Here is how I searched 12 crystals that contain barium for a shear modulus of 83.43 GPa, within 3.00 GPa. The runs used PBE in SIESTA 5.4.2, one candidate at a time.

These are the volumes per atom from earlier calculations, one per candidate.

| candidate | volume per atom (Å³) |
|---|---|
| BaLi5 (P6/mmm) | 28.240 |
| BaRuO3 (cubic perovskite) | 13.314 |
| BaSrCa2F8 (P2/m) | 16.040 |
| Ba2ZrSnO6 (P4/mmm) | 15.056 |
| BaF2 (fluorite) | 20.250 |
| BaTaO3 (cubic perovskite) | 14.013 |
| BaCd2As2 (P-3m1) | 27.982 |
| Ba2ZrPbO6 (Fm-3m) | 15.851 |
| BaHgO2 (R-3m) | 24.297 |
| BaSrMgWO6 (F-43m) | 13.277 |
| BaSr3 (Fm-3m) | 52.929 |
| Ba4SeS3 (Pm-3m) | 34.539 |

I chose by volume per atom. In earlier results for crystals that contain barium, crystals with a larger volume per atom mostly have a lower shear modulus. First up was BaHgO2. The result was 8.37 GPa. That falls short. A crystal with a smaller volume per atom should help, so I ran BaSrMgWO6, whose volume per atom is 13.277 Å³. It gave 82.43 GPa. That matches 83.43 GPa within the tolerance. This is the one. It took two runs.